Which of 17 crystals of space group C2 has an effective hole mass of 2.6 mₑ, within 0.1 mₑ? The effective hole mass is calculated with PBEsol in SIESTA for one candidate at a time. The band gap of the candidates, as obtained in earlier calculations, is summarised in the following table.

| candidate | band gap (eV) |
|---|---|
| PtSn3Se2S6 | 0.768 |
| B5Sb2AsN2 | 0.864 |
| ZnGa4CdSe8 | 1.370 |
| Ge3Pb2C5 | 1.256 |
| Zn4Hg2Te4SeS | 0.335 |
| V2CdHgO7 | 2.038 |
| ZnIn4CdSe8 | 0.855 |
| BaTi2O5 | 2.071 |
| In2Ag2TeS3 | 0.309 |
| LuInSi2O7 | 3.377 |
| Zn2GaIn3Te8 | 0.863 |
| In2CdSe2S2 | 1.055 |
| ZnHgSiSe2S2 | 1.181 |
| Zn2Ga3InTe8 | 1.014 |
| SnC2O6 | 2.640 |
| Y2Sc2AlInN6 | 0.925 |
| Si3Pb2C5 | 1.620 |

Earlier results for crystals of space group C2 show that those with a larger band gap mostly have a larger effective hole mass. This guides the choice of candidates.

1. Starting with Zn2GaIn3Te8, the effective hole mass is found to be 0.2 mₑ.
2. Too low a value calls for a larger band gap, so LuInSi2O7 (3.377 eV) follows. It gives 2.6 mₑ.

This is the crystal that was looked for, and the search ends.